The search covers 15 films with (010) faces and seeks an ionisation energy of 8.06 eV, within 0.10 eV. The ionisation energy of each candidate is calculated separately with LDA in VASP. The table below lists the band gap of every candidate, taken from earlier calculations.

```
candidate,crystal structure,film,band gap (eV)
Sc2TiSiO7(010),Cm,8.6 Å,3.865
HfSnS3(010),Pnma,3.7 Å,1.925
LuScAlN3(010),Imm2,6.8 Å,0.475
PdS2(010),Pbca,5.6 Å,0.610
Al4InSbAs4(010),Imm2,4.1 Å,1.383
Bi3SbTe5Se(010),Cm,4.3 Å,0.969
MgZnO2(010),Cm,4.9 Å,2.134
La2S3(010),Pnma,6.1 Å,1.714
V2O5(010),Pmmn,17.4 Å,0.469
ZrTiO4(010),Pc,14.8 Å,2.650
SrLiSb(010),Pnma,4.7 Å,0.716
Ga2Te3(010),Cc,14.2 Å,0.423
TiO2(010),Pnma,7.4 Å,3.325
GeSnS2(010),Cm,5.8 Å,0.222
Sb4Te3Se3(010),Cm,6.2 Å,0.276
```

Earlier results for films with (010) faces show that those with a larger band gap mostly have a higher ionisation energy. This guides the choice of candidates.

1. The calculation for Al4InSbAs4(010), taken first, yields 5.35 eV.
2. Too low a value calls for a larger band gap, so TiO2(010) (3.325 eV) follows. It gives 8.05 eV.

This crystal fulfils the condition, which concludes the search.